**Which biaxial strain in the (001) plane brings the density of NbTl3Se2S2 (Fmm2) to its target value**

The question for this part of the work was at what biaxial strain in the (001) plane the density of NbTl3Se2S2 (Fmm2) comes to 6.895 g/cm³, within 0.020 g/cm³. We answered it with PBEsol calculations in VASP. Our runs are restricted to -3.6, -2.4, -1.2 and 0 %, which means any answer must come from among these points.

We began at 0 % and obtained 6.788 g/cm³. The value obtained so far was too low, and since stretching a crystal usually lowers its density, the search moved to -1.2 %, which gave 6.904 g/cm³. That is close enough to the target of 6.895 g/cm³, and no further runs were needed.